**Locating a crystal with a given maximum zone-centre phonon frequency without LO shift among crystals that contain zirconium**

The task is to find, among 10 crystals that contain zirconium, one with a maximum zone-centre phonon frequency without LO shift of 958.34 cm⁻¹ within 20.00 cm⁻¹. Candidates are calculated one after another using SevenNet-0 in SevenNet 0.13.0.

Earlier calculations have already provided the mean nearest-neighbour distance for all the candidates, which are listed here.

| candidate | mean nearest-neighbour distance (Å) |
|---|---|
| ZrTiGe2O6 (P4/mmm) | 2.11 |
| SrZrRu2O6 (Fm-3m) | 2.13 |
| ZrNiSi2 (Pmn2_1) | 2.49 |
| ZrMn2 (cubic Laves) | 2.63 |
| ZrTiW2Si4 (Pmm2) | 2.59 |
| KScZr2O6 (Pmm2) | 2.11 |
| Zr4P4C (I4/mmm) | 2.46 |
| ZrSnPb2O6 (I4/m) | 2.21 |
| ZrGe2O6 (C222) | 1.78 |
| ZrTaCN (R-3m) | 2.25 |

Earlier results for crystals that contain zirconium show that those with a larger mean nearest-neighbour distance mostly have a lower maximum zone-centre phonon frequency without LO shift, and we use this to guide the choice. The first candidate is ZrTiW2Si4, whose maximum zone-centre phonon frequency without LO shift comes out at 434.66 cm⁻¹. The result is below the target, so we move to a crystal with a smaller mean nearest-neighbour distance. We choose ZrTiGe2O6 (2.11 Å), which gives 794.01 cm⁻¹. To bring the value up, we pick a crystal with a smaller mean nearest-neighbour distance: ZrGe2O6, at 1.78 Å. This gives 965.85 cm⁻¹. This is the crystal we were looking for, so the search stops here.